The biaxial strain in the (0001) plane is sought at which AlAuO2 (P6_3/mmc) has an in-plane stress of 1.93 GPa, to within 0.40 GPa. The in-plane stress is calculated with PBEsol using VASP. Runs can be performed at -1, -0.5, +0.5 and +1 %, and at no other setting.

Run 1 is made at +1 % and gives 3.53 GPa. It is known that more stretching needs more tensile stress. As the value was too high, the search moved to +0.5 %, and the result was 1.81 GPa. The deviation from the target is within the tolerance. The search therefore ends.